We searched 10 crystals that contain yttrium for one with a band gap of 0.86 eV (within 0.10 eV). Candidates were calculated one after another with r2SCAN+rVV10 in VASP. Before these calculations, all structures had already been relaxed with PBE.

The mean atomic mass was already known for every candidate and is listed below.

```
candidate           mean atomic mass (u)
YSc6InN8 (C2/m)                       37
Y2GaN3 (P3m1)                         48
YMg2NbO6 (Cc)                         33
YS (rock salt)                        60
YAlGa4N6 (P3m1)                       40
YIn2N3 (P-3m1)                        60
YScSb4 (Amm2)                        103
YScAl2N4 (Pm)                         30
YHO (P4/nmm)                          35
Y2Sc2InN5 (I4/mmm)                    45
```

For crystals that contain yttrium, earlier results indicated that the band gap is mostly smaller where the mean atomic mass is higher. The choice was guided by this.

A first calculation for YHO gave 2.44 eV. This was too high, so a crystal with a higher mean atomic mass came next: YS, whose mean atomic mass is 60 u. It gave 0.00 eV. The last two results, on a straight line, pointed to a mean atomic mass of about 51 u. Among those left, Y2GaN3 (48 u) was nearest. Its result was 0.82 eV. The result was within the tolerance, and the search ended with this crystal.